The goal is a surface energy of 0.635 J/m² for In2B (Pnnm), within 0.002 J/m². We vary the thickness of a film with (001) faces and calculate each setting with PBE in GPAW 26.7.0. The workflow accepts only 3.8, 5.7, 7.6 and 9.5 Å as settings, so the answer has to come from this list.

We begin with 7.6 Å, which gives 0.641 J/m².

The value is too high. With only one run we cannot tell the direction, so a second run at 5.7 Å follows and gives 0.636 J/m².

This meets the target of 0.635 J/m²: 5.7 Å gives 0.636 J/m², after two runs in all.